Calculations with PET-OMat-S in UPET were used to find the share of As replaced by Sb at which Al6As5P (Pm) attains a mean nearest-neighbour distance of 2.59 Å, within 0.01 Å. The settings available for the runs are limited to 0, 40, 60, 80 and 100 %.

The calculation at 80 %, the first of the series, gave 2.55 Å. As the value was too low and the direction of change was not yet known, a second run was made at 40 %. It gave 2.49 Å. As the value moved away from the target, the next run was placed at 100 %, on the other side. It gave 2.59 Å. The value agrees with the target of 2.59 Å within the tolerance, and the search was therefore stopped after three runs.